The goal is to find, among 9 crystals of four elements, a crystal with a Debye temperature of 457 K. A deviation of 10 K is accepted. The Debye temperature of each candidate is computed separately with SevenNet-0+D3(BJ) in SevenNet. Earlier calculations give the mean nearest-neighbour distance for every candidate. The following table lists them.

```json
[
  {"candidate": "Zr2HfSiO8", "structure": "Immm", "mean nearest-neighbour distance (Å)": 1.9230},
  {"candidate": "ZrTi3S4O4", "structure": "Cm", "mean nearest-neighbour distance (Å)": 2.0347},
  {"candidate": "In2SiGeO7", "structure": "Imma", "mean nearest-neighbour distance (Å)": 1.9037},
  {"candidate": "Mg2GaAgSe4", "structure": "I-42m", "mean nearest-neighbour distance (Å)": 2.4861},
  {"candidate": "La2LuTaO7", "structure": "Cmmm", "mean nearest-neighbour distance (Å)": 2.1475},
  {"candidate": "Al2Ga3InN6", "structure": "P31m", "mean nearest-neighbour distance (Å)": 1.9322},
  {"candidate": "NbAlPb2O6", "structure": "Pmm2", "mean nearest-neighbour distance (Å)": 2.0279},
  {"candidate": "ZnGa2Se2S2", "structure": "Cmm2", "mean nearest-neighbour distance (Å)": 2.3488},
  {"candidate": "K2GePbO4", "structure": "C2", "mean nearest-neighbour distance (Å)": 2.0834}
]
```

For crystals of four elements, earlier results link the mean nearest-neighbour distance and the Debye temperature. Where the mean nearest-neighbour distance is larger, the Debye temperature is mostly lower. This guides the selection.

The first candidate is Al2Ga3InN6. Its Debye temperature comes out as 593 K. Too high, so we move to a larger mean nearest-neighbour distance. The candidate is K2GePbO4, at 2.0834 Å. The calculation yields 217 K. From a linear estimate through the last two points, the target lies at a mean nearest-neighbour distance of about 1.9869 Å. NbAlPb2O6, at 2.0279 Å, comes closest and returns 405 K. The search does not find the wanted crystal. Its mean nearest-neighbour distance is expected between 1.9322 Å and 2.0279 Å, according to the results and the guiding rule. No untried candidate has a mean nearest-neighbour distance in that interval. The best result so far belongs to NbAlPb2O6, with 405 K. This conclusion rests on three runs in total.